## Tuning the band gap of W2MoSe2S4 (P3m1) by strain along [0001] under uniaxial stress

For W2MoSe2S4 (P3m1), we look for the strain along [0001] under uniaxial stress that gives a band gap of 1.23 eV, accepting a deviation of 0.01 eV. The runs are done with GPAW at the HSE06@PBE level. All structures come from a preceding relaxation carried out with PBE+D3(BJ). The runs can only be carried out at the following settings: -2, -1, 0, +1 and +2 %.

We start at 0 % and obtain 1.16 eV. The result lies below the target. Since one run gives no direction, we probe at -2 % and get 1.05 eV. The last two runs, joined by a straight line, point to roughly +1.3 %. At +1 %, the nearest setting available, the result is 1.22 eV. The result is within the tolerance, which completes the search. In total we made three runs.